Among 9 crystals that contain iron, one with a bulk modulus of 126 GPa, within 3 GPa, was sought. Each candidate was calculated in turn with PBE in CP2K.

Earlier calculations had already given the volume per atom for every candidate, as shown in the following table.

| candidate | structure | volume per atom (Å³) |
|---|---|---|
| FeSeS | P2_12_12 | 15.4 |
| FeSi2 | P4/mmm | 12.5 |
| FeP2 | Pnnm | 12.8 |
| FePd | NiAs type | 14.1 |
| NbAlFe2 | Heusler | 13.0 |
| FeCo2Si | Heusler | 11.2 |
| BaHfFe2Si2 | P4mm | 20.5 |
| FeS2 | Pnnm | 13.7 |
| TiFe | CsCl type | 12.9 |

In earlier results for crystals that contain iron, those with a larger volume per atom mostly had a lower bulk modulus, and this trend guided the search.

FeP2 was taken as the first candidate. Its bulk modulus was 178 GPa.

Being too high, this pointed to a crystal with a larger volume per atom. The choice was FeSeS, with 15.4 Å³, and it gave 126 GPa.

This crystal met the target of 126 GPa and was therefore the one sought.